At which share of S replaced by O does the volume per atom of AlAgS2 (I-42d) come to 20.412 Å³, within 0.400 Å³? I settle this with HSE06 calculations in VASP 6.6.1. I can run the calculations only at the following settings: 0, 25, 75 and 100 %.

I start at 0 %. The result is 21.343 Å³. I began at the extreme setting of the range. That result was above the target, which leaves only the settings on one side. With 25 % I get 20.456 Å³. The result lies within the tolerance. I end the search after two runs.